A screen of crystals that contain silicon for a chosen formation energy

The task was to find a crystal with a formation energy of -0.965 eV/atom, within 0.050 eV/atom, among 10 crystals that contain silicon. Calculations used r2SCAN in VASP 6.6.1, one crystal after another. The table shows the mean nearest-neighbour distance of the candidates, as found in earlier calculations.

<table>
<tr><th>candidate</th><th>mean nearest-neighbour distance (Å)</th></tr>
<tr><td>ZnAg2SiTe4 (I-4)</td><td>2.6169</td></tr>
<tr><td>Zr3NbSi4 (Pmmm)</td><td>2.6787</td></tr>
<tr><td>WSiO5 (I4mm)</td><td>1.7127</td></tr>
<tr><td>CaSi (Cmcm)</td><td>2.7651</td></tr>
<tr><td>Ti3SiC4 (P-43m)</td><td>1.9642</td></tr>
<tr><td>ZnAl2SiN4 (Pm)</td><td>1.8090</td></tr>
<tr><td>Cd3SiGe2N6 (C2/m)</td><td>2.0840</td></tr>
<tr><td>Nb7NiSi8 (Pm)</td><td>2.4684</td></tr>
<tr><td>HfSi3Ge2N8 (Pm)</td><td>1.7727</td></tr>
<tr><td>SiGe4Sn3 (P3m1)</td><td>2.5478</td></tr>
</table>

The choice followed earlier results for crystals that contain silicon. In these, the formation energy was mostly higher where the mean nearest-neighbour distance was larger.

A first calculation on WSiO5 gave a formation energy of -2.350 eV/atom.

The value fell short, so we moved to a larger mean nearest-neighbour distance. Nb7NiSi8, at 2.4684 Å, gave -0.516 eV/atom.

Too high. The next candidate needed a smaller mean nearest-neighbour distance. Cd3SiGe2N6 had 2.0840 Å and gave 0.079 eV/atom.

Against the rule of thumb, Cd3SiGe2N6 took us further from the target. Clearly mean nearest-neighbour distance was not the only factor. The search continued. To bring the value down, the next crystal needed a smaller mean nearest-neighbour distance. I took HfSi3Ge2N8, with 1.7727 Å, and the result was -0.952 eV/atom.

That result lay within the tolerance. This was the crystal looked for, found after four runs.